The runs below search 16 crystals of space group I-4m2 for one with a band gap of 1.100 eV, within 0.100 eV. Candidates are taken in turn, and each is calculated with PBE in GPAW 26.7.0.

Earlier calculations give the mean nearest-neighbour distance of each candidate, and these values are listed in the following table.

```
candidate   mean nearest-neighbour distance (Å)
ZrHfTi2N4                                2.1866
GaGe                                     2.6831
LaTaSi2O8                                1.7624
Cd2PbSe3                                 2.7397
ZnSn                                     2.8375
Sr2AlCdBi4                               3.2335
MnS                                      2.3762
NaAlH4                                   1.7859
AlGa2SbAs2                               2.5360
CO2                                      1.4015
SiGeO4                                   1.8143
ZrPtRuSi2                                2.4924
Si2SnC3                                  1.9617
Ge3SnPb2                                 2.7410
GeP2Se4                                  2.5838
AlGa2N3                                  1.9507
```

Since earlier results for crystals of space group I-4m2 show that those with a larger mean nearest-neighbour distance mostly have a smaller band gap, the mean nearest-neighbour distance served as a guide in choosing the next candidate. The search begins with ZrPtRuSi2, and the calculation gives 0.000 eV. The value falls short, so ZrHfTi2N4 is calculated next, as its mean nearest-neighbour distance of 2.1866 Å is smaller. This gives 0.000 eV. Being below the target, this calls for a smaller mean nearest-neighbour distance. The next candidate is therefore AlGa2N3, whose mean nearest-neighbour distance of 1.9507 Å leads to 2.148 eV. Drawing a straight line through the two most recent results places the target near a mean nearest-neighbour distance of 2.0658 Å. The nearest remaining candidate is Si2SnC3 (1.9617 Å), which yields 1.148 eV. With this the search ended, since this crystal meets the target of 1.100 eV, after four runs in total.